### Search among crystals of space group I-4m2 for a target Debye temperature

From 11 crystals of space group I-4m2, a crystal with a Debye temperature of 376.0 K, within 20.0 K, is to be found. Candidates are calculated singly with PBEsol in VASP. The table below lists the mean nearest-neighbour distance of every candidate, as obtained in earlier calculations.

```
candidate   mean nearest-neighbour distance (Å)
Mg3TeSe2                                 2.6167
Hf2SiSnO8                                1.8387
Be2Cd3TeS4                               2.3435
Be5SeS4                                  2.1130
NbVBi2O8                                 1.8809
InAgAu2                                  2.8865
Ga2InP3                                  2.3938
Zn2CdS3                                  2.3617
KMnCuS2                                  2.5738
NbAlO4                                   1.9291
YScP2O8                                  1.6614
```

For crystals of space group I-4m2, earlier calculations indicate that the Debye temperature is mostly lower where the mean nearest-neighbour distance is larger. Candidates are selected with this in mind.

A Debye temperature of 633.6 K is obtained for Be5SeS4, the first candidate. Too high. A larger mean nearest-neighbour distance is chosen next, that of Mg3TeSe2 (2.6167 Å), which yields 216.5 K. A linear estimate from the last two results places the target near a mean nearest-neighbour distance of 2.4241 Å. The closest remaining candidate, Ga2InP3 at 2.3938 Å, yields 373.9 K. With three runs made in total, this crystal is identified as the one sought.